This section follows a search for the biaxial strain in the (100) plane at which the mean nearest-neighbour distance of Ta3NbO10 (Cm) equals 1.9417 Å within 0.0010 Å, using PET-OMat-S in UPET. Runs exist for -1.5, -0.75, 0, +0.75 and +1.5 % and for no other settings, so the question has to be answered on this grid.

We start at 0 % and obtain 1.9489 Å. As stretching a crystal usually moves its atoms apart, and the present value is too high, the search moves towards -1.5 %. With this setting we obtain 1.9306 Å. A linear estimate based on the last two runs places the target at roughly -0.59 %. At -0.75 %, the closest setting we can use, the result is 1.9414 Å. This is within the tolerance of the target, so the search ends here.